## What strain along [001] under uniaxial stress brings the volume per atom of LuBi (rock salt) to a target value

The question is at which strain along [001] under uniaxial stress the volume per atom of LuBi (rock salt) reaches 29.75 Å³, within 0.02 Å³. I answered it with calculations using rev-vdW-DF2 in CP2K. Runs were only possible at -1.5, -1, -0.5 and 0 %, so the answer is limited to those points.

First try: 0 %, which gives 29.98 Å³.

Here the physics helps: stretching a crystal usually gives it more volume. With the current value too high, the search moves to -0.5 %, giving 29.86 Å³.

Based on a straight line through the previous two runs, about -0.96 % should do it. Running at -1 %, the nearest option, gives 29.74 Å³.

That matches 29.75 Å³ within tolerance, so the search is done.